PbS (rock salt): bulk modulus as a function of share of S replaced by Te

The question is at which share of S replaced by Te the bulk modulus of PbS (rock salt) reaches 46.06 GPa, within 0.80 GPa. Calculations with r2SCAN in VASP answer it. The permitted settings are 0, 25, 50, 75 and 100 %. Runs at other settings are not possible.

Starting at 100 % gives a value of 43.45 GPa.

The opening run used the extreme setting at one end. Its value lay below the target. The remaining candidates all lie on one side of it. Of these, 75 % comes next. It yields 46.51 GPa.

The result matches the target of 46.06 GPa within the tolerance. The search stops after two runs.

Interpolation between the runs puts exactly 46.06 GPa at about 78.7 %.